### Finding the pressure at which Si (diamond) reaches a given lattice parameter a

At which pressure does the lattice parameter a of Si (diamond) reach 5.382 Å, within 0.005 Å? Calculations with PBE in CP2K 2026.2 answer this. The calculations are limited to 0, 1.5, 3, 4.5 and 6 GPa.

The run at 3 GPa comes first and gives 5.407 Å. The value so far is too high. Since pressure usually shortens the lattice parameters, the next setting is 6 GPa, which gives 5.357 Å.

A straight line through the last two runs reaches the target near 4.5 GPa. The nearest available setting, 4.5 GPa, gives 5.381 Å. The target, 5.382 Å, is met within tolerance, and the search ends.